We sought the share of S replaced by Se at which the density of MgHgS2 (P-4m2) reaches 5.78 g/cm³, within 0.04 g/cm³, using PET-OMat-S+D3(BJ) calculations in UPET. Only the settings 0, 25, 75 and 100 % are accessible in the present set of runs.

Our initial setting of 0 % gives 5.00 g/cm³. 75 % was tried next, because the first run, made at the end of the range of settings, gave a value that was too low and left candidates on one side only. It gave 5.60 g/cm³.

A straight line through the last two runs reaches the target at about 98 %. The nearest available setting, 100 %, gives 5.76 g/cm³. Since this result is within the tolerance, no further runs were needed. In total, the search took three runs.